Target: a minimum direct gap of 5.682 eV, within 0.100 eV, among 12 crystals that contain nitrogen. Candidates were calculated one by one with LAK in VASP. The geometries used here come from an earlier relaxation with PBEsol. The table lists the known mean atomic mass of every candidate.

| candidate | structure | mean atomic mass (u) |
|---|---|---|
| YAl2N3 | Cmc2_1 | 30.8 |
| ScAlGa2N4 | R3m | 33.4 |
| Ba3GaN3 | P6_3/m | 74.8 |
| AlGa2N3 | C2/c | 34.7 |
| Si3N4 | P6_3/m | 20.0 |
| YScGaN3 | P3m1 | 40.9 |
| Y6AlGaN8 | P3m1 | 46.4 |
| YAlGa2N4 | Pm | 38.9 |
| GaB2PN2 | P3m1 | 25.1 |
| GaInN2 | Pmc2_1 | 53.1 |
| Al7GaN8 | P3m1 | 23.2 |
| Sc3Ti2N3O4 | I-4m2 | 28.1 |

Going by earlier results for crystals that contain nitrogen, candidates with a higher mean atomic mass should mostly have a smaller minimum direct gap, so the choice is made on that basis.

1. For YAl2N3, the first candidate, the minimum direct gap is 3.187 eV.
2. That is too low, so next is a crystal with a lower mean atomic mass: Si3N4, at 20.0 u. It gives 5.630 eV.

This is the crystal sought, so the search ends here.